The question is which biaxial strain in the (100) plane brings the density of SrTaNO2 (I4/mcm) to 7.57 g/cm³, within 0.02 g/cm³. Calculations with PET-OMat-S in UPET answer it. The set of possible settings is limited to 0, +1.5, +3 and +4.5 %.

Run one is at 0 %. It gives 7.88 g/cm³. The value so far is too high. It is known that stretching a crystal usually lowers its density. This points to +3 %. The run there gave 7.57 g/cm³. This matches the target within the tolerance. The search ends here.